**Target mean nearest-neighbour distance of TaS2 (single layer): scan over share of Ta replaced by W**

Calculations with PBE in Quantum ESPRESSO were run for TaS2 (single layer) to find the share of Ta replaced by W giving a mean nearest-neighbour distance of 2.436 Å, within 0.003 Å. Calculations were possible only at 0, 25, 50, 75 and 100 %, so the search was restricted to these settings.

Starting at 100 %, the calculation returned 2.419 Å. The opening run sat at one end of the range of settings, and its result was too low. That left settings on one side only, and the run at 50 % that followed gave 2.435 Å. With this result inside the tolerance, the search was complete after two runs.